Among 8 films with (110) faces that contain germanium, a crystal with an electron affinity of 3.16 eV, within 0.06 eV, was sought. The electron affinity was calculated for one candidate at a time with LDA in CP2K 2026.2.

Values of the band gap from earlier calculations are collected below for all candidates.

```
candidate        crystal structure                    film  band gap (eV)
SiGe(110)              zinc blende         7.9 Å, H-capped          1.219
Zn2Ge2As3P(110)                  –   8 Å, P at the surface          0.454
Ge(110)                       Ia-3         7.3 Å, H-capped          0.704
GeSn(110)              zinc blende         6.5 Å, H-capped          1.115
SiGe2Sn(110)                 I-42d         8.4 Å, H-capped          1.178
Mg2ZnGeO4(110)                   –  8 Å, Ge at the surface          1.984
ZnGeAs2(110)                     –  8 Å, As at the surface          0.376
CdGeAs2(110)                 I-42d                   4.2 Å          1.006
```

Earlier results for films with (110) faces that contain germanium show that those with a larger band gap mostly have a smaller electron affinity. This trend guided the choice of candidates.

The search starts with CdGeAs2(110), which gives 4.39 eV.

This is above the target, so a crystal with a larger band gap was chosen next: SiGe(110), whose band gap is 1.219 eV. It gives 3.16 eV.

This crystal meets the criterion, and the search stops here.